# Finding the biaxial strain in the (0001) plane that gives MoSeS (R3m) a chosen band gap

Using GPAW 26.7.0 with HSE06@PBE, we search for the biaxial strain in the (0001) plane giving MoSeS (R3m) a band gap of 1.17 eV, within 0.01 eV. Structural relaxation was done separately, with PBE+D3(BJ). The available settings are -3, -2, -1 and 0 %, and runs are limited to these.

At 0 %, the first result is 1.11 eV. Because the first run already sat at one end of the range and came out too low, the search can only move to one side. With −1 %, the result is 1.14 eV. A straight line through the last two runs reaches the target at about −2.0 %. The nearest available setting is −2 %, which gives 1.18 eV. Target reached: −2 % gives 1.18 eV, using three runs in total.